# A target minimum direct gap among crystals that contain nitrogen

We search 16 crystals that contain nitrogen for a minimum direct gap of 0.42 eV, within 0.10 eV, calculating one candidate after another with AM05 as implemented in Quantum ESPRESSO. The geometries were taken from an earlier relaxation carried out with PBEsol. For guidance, the table below gives the known mean atomic mass of every candidate.

```
candidate,structure,mean atomic mass (u)
ScInN2,Pm,47
ScAlInN3,P3m1,38
Sc3In5N8,Cmm2,51
Sc3In5N8,P-42m,51
Y2ScGaN4,R3m,44
Si3Ge3N8,Pm,30
Si5GeN8,F-43m,23
Sr2HfSnN4,C2/m,66
ScAl2GaN4,P-42m,28
Sc2InN3,P-3m1,41
Sc2InN3,C2/m,41
MgSiN2,I-42d,20
GeSn5N8,F-43m,56
Hf3Ge3N8,Pm,62
Al4InN5,R3m,29
YAlGaN3,Cm,38
```

Looking at earlier results for crystals that contain nitrogen, a higher mean atomic mass usually comes with a smaller minimum direct gap. The search makes use of this. The first candidate is Sc3In5N8 (Cmm2), with a minimum direct gap of 0.92 eV. Since the result is above the target, the next candidate should have a higher mean atomic mass. We pick GeSn5N8 (56 u), which gives 0.36 eV. This is the crystal we were looking for, so the search stops here.